The aim is to find the biaxial strain in the (001) plane at which Nb6As5P (C2) has a density of 7.73 g/cm³, to within 0.02 g/cm³. The runs use PBEsol in GPAW. Calculations can be done at 0, +1, +2 and +3 % and at no other setting.

The first run, at 0 %, gives 7.91 g/cm³. We are too high at the moment. Since stretching a crystal usually lowers its density, +2 % is the sensible next step. It comes out at 7.66 g/cm³. Drawing a straight line through the last two results gives roughly +1.4 %. The nearest setting we can use is +1 %, and it gives 7.78 g/cm³. No setting meets the target. +1 % and +2 % are neighbours, and 7.73 g/cm³ lies between their results, but neither is within the tolerance. The closest is +1 %, at 7.78 g/cm³. A straight line between the two reaches 7.73 g/cm³ at about +1.4 %.